The question addressed was which of 14 crystals of space group R-3 attains a band gap of 3.403 eV, within 0.200 eV. The band gap was calculated successively for single candidates, using HSE06@PBE with GPAW 26.7.0. The crystal structures had been relaxed beforehand with PBE.

The following table lists the candidates together with their known mean atomic mass.

```
candidate   mean atomic mass (u)
Li16Nb2N8O                  15.7
ZrHgB2O6                    40.9
GeSn3O8                     46.4
Ga3InO6                     42.0
CdHgC2S6                    52.9
ZnSiO3                      28.3
Li8PbO6                     23.9
TaNbAg2O6                   58.6
HfWH2O6                     46.0
RbAuC2N2                    55.7
Li2TaPO6                    32.2
NaLiN2O6                    15.4
SiSn3O8                     42.7
ZnPbCl6                     60.7
```

Since, for crystals of space group R-3, a higher mean atomic mass has mostly been accompanied by a smaller band gap in earlier results, candidates are chosen with this in view.

The search was started with Li8PbO6. Its band gap was found to be 3.758 eV. Since the last result was too high, a candidate with a higher mean atomic mass was taken. For ZnSiO3 (28.3 u), 5.502 eV was obtained. Against expectation, the value for ZnSiO3 lies further from the target. Evidently the mean atomic mass does not determine the outcome alone. The search was continued. A result above the target was obtained, so GeSn3O8 was selected, having a higher mean atomic mass of 46.4 u. The calculation gave 1.910 eV. Drawing a straight line through the previous two results pointed to a mean atomic mass of about 38.9 u. Among those left, ZrHgB2O6 (40.9 u) was closest. Its result was 3.877 eV. A linear estimate from the last two results indicated a mean atomic mass of about 42.2 u. The nearest remaining candidate, Ga3InO6 (42.0 u), yielded 3.338 eV. This crystal meets the tolerance and is recorded as the result of the search, which required five runs.